For HgZnTe2 (I-42d), the thickness of a film with (110) faces is sought at which its mean nearest-neighbour distance comes to 2.6352 Å, within 0.0009 Å, by means of r2SCAN+rVV10 calculations performed with the unnamed plane-wave code. Calculations are available only at 6.7, 8.9, 11.1 and 13.4 Å, so the answer can be given only in terms of these settings.

The first setting tried is 8.9 Å, which gives 2.6450 Å. This value is above the target, and to find out which way to proceed a second run is made at 13.4 Å, which gives 2.6528 Å.

The last step went the wrong way, so the next run is made on the other side, at 6.7 Å, giving 2.6355 Å. This falls within the tolerance around the target of 2.6352 Å, so the search closes after three runs.